Calculations with PBE, performed in ABINIT, are used to determine the biaxial strain in the (001) plane at which Na2S (antifluorite) attains a band gap of 2.46 eV, to within 0.01 eV. The set of settings at which calculations were possible is limited to -1.6, -0.8, 0, +0.8 and +1.6 %.

A first run is made at 0 %, giving 2.40 eV.

Being too low, the first value calls for a second run, since the appropriate direction cannot be inferred from one result. At -1.6 %, the value is 2.45 eV. Since this agrees with the target of 2.46 eV to within the tolerance, the search concludes after two runs.